We determine the strain along [0001] under uniaxial stress at which the volume per atom of Pb2SeS (R-3m) reaches 29.066 Å³ within 0.020 Å³, using MACE-MPA-0 calculations in MACE 0.3.16. We considered exclusively the values 0, +1.5, +3 and +4.5 %.

Starting from 0 %, the result is 28.719 Å³. Because stretching a crystal usually gives it more volume, a result that is too low points to +1.5 % as the next setting. This run gives 28.838 Å³. Linear estimation from the last two points suggests about +4.4 %, so +4.5 % is run next, yielding 29.073 Å³. Since this matches the target of 29.066 Å³ within the tolerance, no further runs are needed.